# A search over the biaxial strain in the (001) plane for a given volume per atom of ZrRu (CsCl type)

We wanted to find the biaxial strain in the (001) plane at which the volume per atom of ZrRu (CsCl type) came to 16.4 Å³, within 0.1 Å³, and answered this with PET-OMAD-S calculations in UPET 0.3.1. The available settings were -2.4, -1.2, 0, +1.2 and +2.4 %, and no calculations were made between or beyond them.

We began at 0 % and obtained 16.8 Å³. Given a value that was too high, and given that stretching a crystal usually gives it more volume, the search moved to -1.2 %. The calculation returned 16.6 Å³. According to a straight line through the two latest points, the target lay near -2.4 %. A run at -2.4 %, as close to this as possible, gave 16.3 Å³. This was within the tolerance of the target, and the search ended after three runs.